Pressure and the lattice parameter c of BaInP (I4_1md)

For BaInP (I4_1md), we look for the pressure at which the lattice parameter c equals 15.244 Å within a tolerance of 0.010 Å. The answer is found by running PET-OMAD-S calculations in UPET 0.3.1 at several settings. Because runs are possible only at 0, 1.5, 3 and 4.5 GPa, any setting outside this list lies beyond what the data set can address.

A first calculation at 0 GPa returns 15.499 Å. The value so far was too high, and since pressure usually shortens the lattice parameters, the search moved to 3 GPa, which gave 15.313 Å. Drawing a straight line through the two most recent results puts the target at about 4.1 GPa. The closest setting that can be used is 4.5 GPa, which gives 15.248 Å. As this lies within the tolerance of the target, the search ended at this point.